# Which of the crystals that contain gallium has the wanted maximum zone-centre phonon frequency without LO shift: work so far

We are looking for a crystal among 14 crystals that contain gallium whose maximum zone-centre phonon frequency without LO shift is 578.8 cm⁻¹, to within 30.0 cm⁻¹. Each candidate is calculated with r2SCAN in the unnamed plane-wave code, one after the other. For each candidate, the bulk modulus is known from previous calculations, as listed below.

| candidate | bulk modulus (GPa) |
|---|---|
| MnGaInTe4 (I-4) | 29 |
| Y5GaN6 (P-6m2) | 136 |
| Lu2Ga8Cu (P4/mmm) | 80 |
| ScGaSiGeO7 (P1) | 157 |
| GaCuO2 (P6_3/mmc) | 175 |
| YGaN2 (P4/mmm) | 170 |
| AlGaInP3 (Imm2) | 81 |
| Sc3GaN4 (P4/mmm) | 213 |
| GaIn2AsN2 (Imm2) | 112 |
| Sc3GaAs4 (P3m1) | 60 |
| GaBO3 (R-3c) | 215 |
| LaYGa2O6 (P4/mmm) | 204 |
| AlGaO3 (R3c) | 244 |
| GdGa3O6 (R3) | 185 |

Within crystals that contain gallium, earlier results link a higher bulk modulus to a higher maximum zone-centre phonon frequency without LO shift in most cases. This relation shapes the choice of candidates.

A first run for GaBO3 yields 1251.3 cm⁻¹. Since the value is too high, we picked Sc3GaAs4, which has a lower bulk modulus of 60 GPa. The result is 277.4 cm⁻¹. A linear estimate from the two most recent results gives a bulk modulus of about 108 GPa. The nearest remaining crystal is GaIn2AsN2, with 112 GPa, and it gives 570.5 cm⁻¹. This crystal meets the target within the tolerance, so no further candidates were needed after three runs.